For CdS (NiAs type), the biaxial strain in the (11-20) plane is varied until the band gap comes to 0.484 eV, within 0.020 eV. The calculations use PBE in ABINIT. Calculations are limited to 0, +1, +2 and +3 %.

The first run, at +2 %, gives 0.369 eV. This is under the target. A second point is needed to see which way to move, so the next run is at +3 %: 0.297 eV. A linear estimate from the last two runs puts the target near +0.4 %. The next run is at 0 %, the closest setting available, and gives 0.541 eV. The last two results, joined by a straight line, reach the target at about +0.7 %. At +1 %, the nearest available setting, the result is 0.450 eV. The search ends without a match. Interpolating linearly between 0 % and +1 % puts 0.484 eV near +0.6 %, but no available setting lies there. +1 % comes closest, at 0.450 eV.